Among 10 gallium vacancies, one with a defect formation energy of 2.955 eV ± 0.100 eV is to be found. PET-OMat-S+D3(BJ) calculations in UPET are made for one candidate at a time. For reference, maximum shift of a host atom is listed below for all candidates, taken from calculations made earlier.

```json
[
  {"candidate": "AlGa5As6", "crystal structure": "P3m1", "defect": "Ga vacancy (site 1 of 5), cell of 47 atoms", "max. shift of a host atom (Å)": 0.38},
  {"candidate": "GaSBr", "crystal structure": "Pmmn", "defect": "Ga vacancy, cell of 23 atoms", "max. shift of a host atom (Å)": 1.16},
  {"candidate": "Al3Ga2As2P3", "crystal structure": "Cm", "defect": "Ga vacancy (next to 2 As and 2 P), cell of 29 atoms", "max. shift of a host atom (Å)": 0.31},
  {"candidate": "Ga3InP4", "crystal structure": "R3m", "defect": "Ga vacancy (site 3 of 3), cell of 31 atoms", "max. shift of a host atom (Å)": 0.30},
  {"candidate": "AlGa4As5", "crystal structure": "R3m", "defect": "Ga vacancy (site 1 of 4), cell of 39 atoms", "max. shift of a host atom (Å)": 0.40},
  {"candidate": "AlGaInP3", "crystal structure": "C2", "defect": "Ga vacancy (site 1 of 2), cell of 35 atoms", "max. shift of a host atom (Å)": 0.70},
  {"candidate": "GaInSe2", "crystal structure": "R3m", "defect": "Ga vacancy, cell of 27 atoms", "max. shift of a host atom (Å)": 1.23},
  {"candidate": "Ga8Te3Se3S2", "crystal structure": "P3m1", "defect": "Ga vacancy (site 2 of 8), cell of 47 atoms", "max. shift of a host atom (Å)": 0.96},
  {"candidate": "Ga2AsP", "crystal structure": "R3m", "defect": "Ga vacancy (next to 3 As and 1 P), cell of 27 atoms", "max. shift of a host atom (Å)": 0.38},
  {"candidate": "AlGa3In4N8", "crystal structure": "P-4", "defect": "Ga vacancy (site 2 of 2), cell of 31 atoms", "max. shift of a host atom (Å)": 0.29}
]
```

Earlier results for gallium vacancies show that those with a larger maximum shift of a host atom mostly have a lower defect formation energy. This was used to guide the choice of candidates. The search is started with the Ga vacancy in Ga3InP4. Its defect formation energy is found to be 4.262 eV. The value lies above the target, and a candidate with a larger maximum shift of a host atom is taken: the Ga vacancy in AlGa4As5 (0.40 Å), which gives 3.024 eV. The target of 2.955 eV is met within the tolerance, so this crystal is the one that was looked for.